We search 14 crystals that contain zirconium for one with a maximum zone-centre phonon frequency without LO shift of 641.72 cm⁻¹ within 30.00 cm⁻¹, calculating the maximum zone-centre phonon frequency without LO shift with PBE in SIESTA for one candidate at a time. We collect the mean nearest-neighbour distance of the candidates, taken from earlier calculations, in the following table.

```json
[
  {"candidate": "ZrHfSe4 (I-4m2)", "mean nearest-neighbour distance (Å)": 2.662},
  {"candidate": "LaZrHf2 (Pmm2)", "mean nearest-neighbour distance (Å)": 3.140},
  {"candidate": "ZrNiSn (half-Heusler)", "mean nearest-neighbour distance (Å)": 2.663},
  {"candidate": "ZrTiSn2O6 (P4mm)", "mean nearest-neighbour distance (Å)": 2.045},
  {"candidate": "ZrTiGe2O6 (Fm-3m)", "mean nearest-neighbour distance (Å)": 2.130},
  {"candidate": "ZrGeN2 (P4/mmm)", "mean nearest-neighbour distance (Å)": 2.303},
  {"candidate": "Li2ZrN2 (P-3m1)", "mean nearest-neighbour distance (Å)": 2.132},
  {"candidate": "LiZr (CsCl type)", "mean nearest-neighbour distance (Å)": 2.913},
  {"candidate": "CaZrO3 (P4mm)", "mean nearest-neighbour distance (Å)": 2.103},
  {"candidate": "PbZrO3 (P4mm)", "mean nearest-neighbour distance (Å)": 2.159},
  {"candidate": "ZrO2 (P4_2/nmc)", "mean nearest-neighbour distance (Å)": 2.086},
  {"candidate": "ZrCo2Si6 (I4/mmm)", "mean nearest-neighbour distance (Å)": 2.383},
  {"candidate": "ZrO2 (rutile)", "mean nearest-neighbour distance (Å)": 2.118},
  {"candidate": "ZrAl2Cu (P4/nmm)", "mean nearest-neighbour distance (Å)": 2.739}
]
```

We rely on earlier results for crystals that contain zirconium, in which a larger mean nearest-neighbour distance mostly accompanies a lower maximum zone-centre phonon frequency without LO shift, to select among the candidates.

Starting with ZrO2 (rutile), we find a maximum zone-centre phonon frequency without LO shift of 753.63 cm⁻¹. The value exceeds the target, and we choose ZrGeN2, whose mean nearest-neighbour distance is larger at 2.303 Å. It gives 418.52 cm⁻¹. The straight line through the last two results meets the target at a mean nearest-neighbour distance of about 2.180 Å, so PbZrO3, with 2.159 Å, comes next. It gives 537.20 cm⁻¹. Since the result is too low, the next candidate has a smaller mean nearest-neighbour distance. For ZrTiGe2O6 (2.130 Å), we obtain 862.46 cm⁻¹. This is too high, so we turn to a crystal with a larger mean nearest-neighbour distance: Li2ZrN2, with 2.132 Å, gives 618.91 cm⁻¹. With this result, the search finds the crystal that matches the target of 641.72 cm⁻¹.